Using PBEsol in CP2K, we look for the biaxial strain in the (100) plane at which the density of BaCl2 (Pnma) comes to 3.97 g/cm³, with a tolerance of 0.01 g/cm³. For this question, the available settings are -2.25, -1.5, -0.75 and 0 %, and we cannot compute any values in between.

At 0 %, our first run yields 3.94 g/cm³. The current value is too low, and stretching a crystal usually lowers its density. The next setting is therefore -1.5 %. It returns 4.00 g/cm³. A straight line through the last two runs reaches the target at about -0.75 %. The nearest available setting is -0.75 %, which gives 3.97 g/cm³. This lies within the tolerance of the target, so the search ends after three runs.

The following table summarises each run of this search in the order it takes place.

```
strain (%)  density (g/cm³)
0                      3.94
-1.5                   4.00
-0.75                  3.97
```